### Locating the strain along [11-20] under uniaxial stress at which InGaZnO4 (R3m) attains a target band gap

At which strain along [11-20] under uniaxial stress does the band gap of InGaZnO4 (R3m) come to 1.737 eV, within 0.005 eV? This question is addressed by r2SCAN calculations performed with the unnamed code. The settings considered here are limited to -4.5, -3, -1.5 and 0 %.

Starting at 0 %, we obtain 1.766 eV. The starting setting lay at the end of the available range and produced a value that was too high. Only settings on one side are thus admissible, and -1.5 %, tested next, gives 1.736 eV. The result agrees with 1.737 eV to within the tolerance, so the search ends here, after two runs in total. Interpolation between runs places the exact target of 1.737 eV at approximately -1.45 %.